Search among 15 crystals of space group P-3m1 for a band gap of 3.36 eV, tolerance 0.10 eV. Each candidate run separately with LDA (VWN) in FLEUR MaX-R8.1. Crystal structures: relaxed with r2SCAN first. The values here were calculated on those. Each candidate's mean atomic mass is already available. Here it is.

| candidate | mean atomic mass (u) |
|---|---|
| ZrHf2O6 | 60 |
| SnPb2Te2Se | 145 |
| Hf2SnO6 | 64 |
| Sr3SeO2 | 62 |
| Ca3SeO2 | 39 |
| W5Mo4 | 145 |
| Y2O3 | 45 |
| Ba3SeO2 | 87 |
| Hf2VC3 | 74 |
| In2Pd9Sn | 109 |
| In2Ag9Sn | 110 |
| HfTi2Pb3O9 | 69 |
| Cd3SeO2 | 75 |
| Mg3SeO2 | 31 |
| Ti4W5 | 123 |

Among crystals of space group P-3m1, earlier results link a higher mean atomic mass to a smaller band gap in most cases. The choice follows this. First candidate: W5Mo4. Band gap: 0.00 eV. Under target, so lower mean atomic mass next. Candidate ZrHf2O6, mean atomic mass 60 u. Result: 3.39 eV. That matches the target of 3.36 eV. This is the crystal we looked for.